# Pressure as a control parameter for the bulk modulus of MgGeO3 (R-3)

Calculations at the PBEsol level with VASP were used to find the pressure for which the bulk modulus of MgGeO3 (R-3) equals 214.61 GPa to within 3.00 GPa. Only the settings 0, 4, 8 and 12 GPa could be sampled in the calculations.

A first run at 0 GPa gave 177.81 GPa.

The first run was performed at an end of the range of settings and fell short of the target. The remaining candidates therefore lay on one side only, and the calculation was repeated with 8 GPa, giving 213.56 GPa. The target of 214.61 GPa is thus met within the tolerance, and the search was concluded after two runs.